For Ge2Sb2Te5 (Cm), the volume per atom should be 29.36 Å³, within 0.06 Å³. Which strain along [010] under uniaxial stress gives this? PBEsol calculations in GPAW 26.7.0 are used to find out. We can run the calculation at -2.4, -1.2, 0, +1.2 and +2.4 % only.

First run: 0 %. Result: 29.69 Å³. So far the value is too high. Since stretching a crystal usually gives it more volume, we move to −2.4 %. The result is 29.08 Å³. The last two runs give a straight line. It reaches the target at about −1.3 %. We run at −1.2 %, the nearest setting, and get 29.38 Å³. This is within the tolerance. The search ends.